The search covers 8 crystals of space group Pmn2_1 that contain sulfur, with a target band gap of 1.949 eV and a tolerance of 0.100 eV. Calculations are made with PBE in SIESTA, one candidate at a time. The following table gives the mean atomic mass of each candidate, known in advance.

```
candidate  mean atomic mass (u)
Ca2SeSO6                  28.72
Li2CdSnS4                 46.66
RuCS                      48.38
Sn2SeS                    87.11
InAgS2                    71.70
FeSeS                     55.63
Cu3AsS4                   49.23
CdSO4                     34.74
```

Earlier results for crystals of space group Pmn2_1 that contain sulfur show that those with a higher mean atomic mass mostly have a smaller band gap. This is used to guide the choice of candidates.

The first candidate is CdSO4, with a band gap of 2.983 eV.

Since the value is too high, Li2CdSnS4 is calculated next for its higher mean atomic mass of 46.66 u. The result is 1.889 eV.

This matches 1.949 eV within the tolerance, so the search is concluded with this crystal.